Searching crystals that contain sulfur for a wanted effective electron mass

This entry searches 12 crystals that contain sulfur for one with an effective electron mass of 0.107 mₑ, allowing 0.008 mₑ. I calculate candidates in turn with PBE+D3, using GPAW. The structures used here come from earlier relaxations with PBEsol.

For each candidate, the table below lists the minimum direct gap from earlier calculations.

```
candidate	structure	minimum direct gap (eV)
Zn4SeS3	Pm	1.9
Zn4SeS3	P3m1	1.7
CdS	wurtzite	1.2
SiSnS4	C2	1.7
NaInS2	Pna2_1	2.2
AlGaIn2S6	P-6m2	0.4
Cd4SeS3	Pm	1.0
BeS2	Cccm	1.1
Cd4SeS3	P3m1	0.8
Zn2Cd2SeS3	P3m1	0.8
Mg2ZnHgS4	Cm	1.7
ZnCd2HgS4	P3m1	0.7
```

For crystals that contain sulfur, earlier results suggest that a larger minimum direct gap mostly goes with a larger effective electron mass, and the choice of candidates follows this. First candidate: SiSnS4, with an effective electron mass of 0.673 mₑ. That is too high, so the next candidate should have a smaller minimum direct gap: AlGaIn2S6, with 0.4 eV. It gives 0.090 mₑ. That is too low, so the next candidate should have a larger minimum direct gap: ZnCd2HgS4, with 0.7 eV. It gives 0.094 mₑ. The value falls short, so I move to Cd4SeS3 (P3m1), where the minimum direct gap is larger (0.8 eV). It gives 0.108 mₑ. This is the crystal that was looked for, so the search ends here.